## Solution: choosing the strain along [100] under uniaxial stress that gives WMoTe4 (P2_1/m) its wanted volume per atom

Question: which strain along [100] under uniaxial stress gives WMoTe4 (P2_1/m) a volume per atom of 24.359 Å³, within 0.010 Å³? It is answered by runs with PBE+D3(BJ) in GPAW 26.7.0. Runs can be done only at 0, +1.2, +2.4 and +3.6 %.

Run one is made at +2.4 % and gives 24.454 Å³. The value so far is too high. Since stretching a crystal usually gives it more volume, the next setting is 0 %, which gives 24.259 Å³. From the last two runs, a linear estimate gives about +1.2 %. Of the settings available, +1.2 % is nearest: 24.355 Å³. Since this lies within the tolerance of the target value, no further runs are needed.